## Crystals that contain tin: identification of a crystal with a specified density

Task: among 10 crystals that contain tin, find one with a density of 4.970 g/cm³ ± 0.040 g/cm³. Candidates are calculated one by one with rev-vdW-DF2 in VASP 6.6.1. Already available for all candidates is the mean atomic mass:

| candidate | mean atomic mass (u) |
|---|---|
| Si3SnO8 (C2/m) | 28 |
| Sn8Se5S3 (Cm) | 90 |
| Sn2SbAsTe5 (P3m1) | 119 |
| Mg2CdSnO4 (P4mm) | 43 |
| SrSnO2 (P2_1/m) | 60 |
| SrSnF4 (P4/nmm) | 47 |
| Sn2SO (P-4m2) | 71 |
| ZrSn3Te3Se5 (P3m1) | 102 |
| MgSn3O4 (Amm2) | 56 |
| SnS (P4/nmm) | 75 |

For crystals that contain tin, a higher mean atomic mass has mostly been found together with a higher density in earlier results. The next candidate was selected on this basis.

The search begins with ZrSn3Te3Se5, which gives 6.032 g/cm³. Too high. Next is Mg2CdSnO4, whose mean atomic mass is lower (43 u). Result: 4.987 g/cm³. This matches the target within the tolerance, and the search ends with this crystal.